## Which value of the strain along [100] under uniaxial stress gives ZrO2 (P2_1/c) the required transverse strain

Here is a search problem. For ZrO2 (P2_1/c), at which strain along [100] under uniaxial stress does the transverse strain come to -0.32 % within 0.06 %? The runs use PBEsol in the unnamed code. For this exercise, a calculation can be done at -2.4, -1.2, +1.2 and +2.4 %, but not in between or beyond these values.

Run one is at +2.4 % and yields -0.60 %. So far the result is too low. Here it helps that a crystal that is stretched in one direction usually shrinks across it. Following that, we move to +1.2 %, which gives -0.30 %. That is within the tolerance of the target, so no further runs are needed. An interpolation between the runs shows that exactly -0.32 % would come at about +1.28 %.